The question here is which of the 10 crystals that contain lead comes to a minimum direct gap of 0.613 eV, to within 0.090 eV. Calculations are done one candidate at a time, with PBE in VASP. All structures were relaxed with r2SCAN in an earlier step, and were not relaxed again for these calculations.

Each candidate's mean atomic mass, known in advance, is as follows.

```json
[
  {"candidate": "Pb2TeSe", "structure": "R-3m", "mean atomic mass (u)": 155},
  {"candidate": "WPbO4", "structure": "I4_1/a", "mean atomic mass (u)": 76},
  {"candidate": "Zr2TiPb3O9", "structure": "Pm", "mean atomic mass (u)": 66},
  {"candidate": "Hf3SnPb2O9", "structure": "P-3m1", "mean atomic mass (u)": 81},
  {"candidate": "Pb4TeSeS2", "structure": "C2/m", "mean atomic mass (u)": 137},
  {"candidate": "Ti2Pb3O7", "structure": "I4/mmm", "mean atomic mass (u)": 69},
  {"candidate": "SnPbO3", "structure": "Cmcm", "mean atomic mass (u)": 75},
  {"candidate": "In2Pb3O6", "structure": "I4/mmm", "mean atomic mass (u)": 86},
  {"candidate": "Zr3SnPb2O9", "structure": "P-3m1", "mean atomic mass (u)": 63},
  {"candidate": "HfSn2Pb3O9", "structure": "Cmmm", "mean atomic mass (u)": 79}
]
```

The choice was guided by earlier results for crystals that contain lead: where the mean atomic mass is higher, the minimum direct gap is mostly smaller. A first calculation for WPbO4 returns 3.314 eV. Too high. Moving to a higher mean atomic mass, the search takes Pb2TeSe, at 155 u, which returns 0.602 eV. At 0.602 eV, Pb2TeSe is close enough to 0.613 eV, which concludes the search after two runs.